The task is to find the share of Ti replaced by Zr at which Ti2CN (R-3m) has a distance to the site's neighbours of 2.208 Å, to within 0.003 Å. Calculations with GFN1-xTB, run in tblite, are used for this. Runs can be carried out at 0, 7.14, 12.5 and 25 %, and at no other setting.

The first run, at 25 %, gives 2.219 Å. An extreme setting was used first, and the value it produced is above the target. Because no setting lies further out, the search proceeds inward to 7.14 %, which gives 2.199 Å. The last two results, joined by a straight line, meet the target at about 15.2 %. At 12.5 %, the available setting closest to this, the result is 2.206 Å. Since this value is within the tolerance, no further run is needed. In total, the search took three runs.